I tried to determine the pressure at which Ba3Ti2TaO9 (P4/mmm) reaches a volume per atom of 12.58 Å³, allowing a deviation of 0.03 Å³. All runs were done with r2SCAN in VASP. I could only run the calculations at 0, 3, 6 and 9 GPa.

For a starting point I chose 0 GPa. This gave 13.19 Å³.

Because pressure lowers the volume per atom, and my value was too high, I tried 6 GPa next and obtained 12.78 Å³.

From a linear estimate based on the last two runs, the target should be at about 8.9 GPa. I ran the closest available setting, 9 GPa, and got 12.60 Å³.

That is close enough to the target of 12.58 Å³, and the search ended after three runs.